The task: find the share of Ge replaced by Si at which GeSnO4 (Immm) has a volume per atom of 10.197 Å³, within 0.040 Å³. We use r2SCAN+rVV10 in the unnamed code for each run. The calculations can be done at 0, 25, 50, 75 and 100 %. No other settings are available.

The first run, at 75 %, gives 10.034 Å³. That is too low. One run does not tell us which way to go, so we try a second setting, 50 %. It gives 10.205 Å³. That is within the tolerance, so the search stops here.